Which of 9 boron-doped crystals that contain tin has a substitution energy of 1.242 eV, within 0.030 eV? The substitution energy is calculated with PBE in GPAW, one candidate at a time.

For each candidate, the table lists the distance to the site's neighbours obtained in earlier calculations.

```
candidate	crystal structure	defect	mean distance to neighbours (Å)
SiGe2Sn	P3m1	B-doped, cell of 36 atoms	2.22
Si5Sn3	P3m1	B-doped, cell of 32 atoms	2.25
Si5SnC6	Cm	B-doped, cell of 24 atoms	2.00
Si5GeSnC5	R3	B-doped, cell of 24 atoms	1.70
Si3Sn2C5	P3m1	B-doped, cell of 30 atoms	2.02
Si5Ge6Sn	Pm	B-doped, cell of 24 atoms	2.18
Si5GeSn2	R3m	B-doped, cell of 32 atoms	2.23
Si8Ge3Sn	P3m1	B-doped, cell of 36 atoms	2.11
Si3SnC4	P3m1	B-doped, cell of 32 atoms	2.07
```

For boron-doped crystals that contain tin, earlier results suggest that a larger distance to the site's neighbours usually comes with a lower substitution energy, so the choice follows that trend.

The calculation for B-doped Si3SnC4, the first candidate, gives a substitution energy of 0.885 eV. Since the value falls short of the target, we turn to a crystal with a smaller distance to the site's neighbours, B-doped Si5SnC6 (2.00 Å). Its result is 1.627 eV. Joining the last two results by a straight line gives a distance to the site's neighbours of about 2.04 Å for the target. Among those left, B-doped Si3Sn2C5 is closest, at 2.02 Å, and it gives 1.216 eV. With a result this close to 1.242 eV, this crystal is the one looked for, and the search is complete.